### The mean nearest-neighbour distance of TiNi2WSi4 (P2/m) as a function of the pressure

Calculations with UPET, using PET-OMat-S, are employed to determine the pressure at which the mean nearest-neighbour distance of TiNi2WSi4 (P2/m) equals 2.388 Å to within 0.001 Å. Calculations are, however, available only at 0, 2, 4 and 8 GPa, so the answer must be drawn from these settings alone.

A first calculation at 0 GPa produces 2.409 Å. It is known that pressure usually brings the atoms closer together. As the result obtained so far is too high, the search moves accordingly to 2 GPa, where the value is 2.403 Å.

Taking the last two results to lie on a straight line gives an estimate of about 7.0 GPa, and the run is made at the nearest available setting, 8 GPa. It gives 2.388 Å. This agrees with the target of 2.388 Å to within the tolerance, and the search ends after three runs.

The table that follows sets out all of these runs in the sequence in which they were performed.

| pressure (GPa) | mean nearest-neighbour distance (Å) |
|---|---|
| 0 | 2.409 |
| 2 | 2.403 |
| 8 | 2.388 |